**Screening crystals of space group R3m that contain germanium for a target mean nearest-neighbour distance**

This search goes through 11 crystals of space group R3m that contain germanium one at a time, calculating the mean nearest-neighbour distance with PBE in VASP, until one reaches 2.4018 Å within 0.0400 Å.

Below, for each candidate, is its mean atomic mass, which is known beforehand.

```
candidate	mean atomic mass (u)
Si9Ge5	44.0
HgGeBiSb	151.0
GeSnTeS	87.8
MgGeSbP	62.4
CdGeTeSe	97.9
VGaGeC	51.3
TiCoSi2Ge2	51.4
HfSi4GeN8	34.0
Si2GeSnO8	31.3
Ge4Te3Se	94.0
GeSb7	115.6
```

As a guide: in earlier results for crystals of space group R3m that contain germanium, a higher mean atomic mass usually came with a larger mean nearest-neighbour distance. First up is VGaGeC, which gives 2.1086 Å. Below target, hence a candidate with a higher mean atomic mass: GeSnTeS, with 87.8 u, giving 2.8038 Å. The last two results, joined by a straight line, point to a mean atomic mass of about 66.7 u. Running MgGeSbP (62.4 u), the nearest remaining, gives 2.5602 Å. Too high. Moving to a lower mean atomic mass, we try TiCoSi2Ge2 (51.4 u), which gives 2.3993 Å. That matches the target of 2.4018 Å. Search closed after four runs.